Among 13 crystals that contain lithium, a crystal with a density of 5.603 g/cm³ is sought, within a tolerance of 0.100 g/cm³. Each candidate is calculated in turn, with PET-OMat-S in UPET. The following table gives the known mean atomic mass of each candidate.

| candidate | mean atomic mass (u) |
|---|---|
| LiCo3O6 (C2/m) | 28 |
| LiMg14BiO16 (P4/mmm) | 25 |
| LiNbS2 (P6_3/mmc) | 41 |
| LiCo2O4 (Imma) | 27 |
| LiNbO3 (cubic perovskite) | 30 |
| LiLa2RuO6 (P2_1/c) | 48 |
| Ba2NaLiPd2H6 (P-3m1) | 44 |
| Li2VSe2 (I222) | 45 |
| LiPt (CsCl type) | 101 |
| LiCdSb (P6_3mc) | 80 |
| Li6IBrCl4 (Cmmm) | 33 |
| LiSbTe2 (Fd-3m) | 96 |
| LiMg2Pd (Heusler) | 40 |

The choice is guided by a trend seen in earlier results for crystals that contain lithium: where the mean atomic mass is higher, the density is mostly higher as well.

The first calculation, for Li2VSe2, yielded 3.569 g/cm³. As the value is too low, the search moved to a higher mean atomic mass, choosing LiCdSb (80 u). The calculation gave 5.294 g/cm³. The value lies below the target. The next calculation was for LiSbTe2, which has a higher mean atomic mass (96 u), and the result was 5.534 g/cm³. The result matches the target of 5.603 g/cm³, so this is the crystal that was looked for. The search took three runs.